Finding the biaxial strain in the (001) plane that gives NaTaO3 (cubic perovskite) a chosen density

Let's find the biaxial strain in the (001) plane at which the density of NaTaO3 (cubic perovskite) hits 6.661 g/cm³, within 0.020 g/cm³. We use GPAW 26.7.0 with LDA for each run. The settings we can run are 0, +1, +2 and +3 %, and those are the only ones available to us.

First we try 0 %. The result is 7.003 g/cm³.

Here the physics tells us where to go: stretching a crystal usually lowers its density. Our value is too high, so we step to +1 % and get 6.886 g/cm³.

If we draw a straight line through the last two points, it hits the target near +2.9 %. So we run at +3 %, the closest available setting, and get 6.658 g/cm³.

This is close enough to 6.661 g/cm³, and we can stop after three runs.